**Which of the crystals of space group P2/m that contain platinum reaches a chosen density**

Which of 13 crystals of space group P2/m that contain platinum has a density of 13.7 g/cm³, within 0.4 g/cm³? We calculate the density with PET-OMat-S in UPET 0.3.1, one candidate at a time. Each candidate comes with a known mean atomic mass, listed here.

| candidate | mean atomic mass (u) |
|---|---|
| Nb2NiPt | 109.9 |
| CoPd2Pt | 116.7 |
| Ni2Pt | 104.2 |
| Cu3PtSn4 | 107.6 |
| FeNiPt2 | 126.2 |
| Fe2NiPt | 91.4 |
| CoPtRu2Si8 | 56.7 |
| Fe2Ni8PdPt | 73.6 |
| Mn4Fe3Pd3Pt2 | 91.4 |
| Au3Pd2Pt2Rh | 162.1 |
| CoNi2Pt | 92.8 |
| Fe3CoPt8 | 148.9 |
| Al8Cd2NiPt | 57.9 |

Earlier results for crystals of space group P2/m that contain platinum show that those with a higher mean atomic mass mostly have a higher density. This guides the choice of candidates.

For Au3Pd2Pt2Rh, our first candidate, the calculation yields 16.7 g/cm³.

Since the result exceeds the target, the next candidate has a lower mean atomic mass. We take FeNiPt2 (126.2 u) and find 15.2 g/cm³.

This result is too high, so we turn to a crystal with a lower mean atomic mass: Nb2NiPt, whose mean atomic mass is 109.9 u. It gives 11.7 g/cm³.

A straight line through the last two results puts the target at a mean atomic mass of about 119.2 u. Among the remaining candidates, CoPd2Pt comes nearest (116.7 u), and it gives 13.4 g/cm³.

This crystal matches the target 13.7 g/cm³ and ends the search after four runs.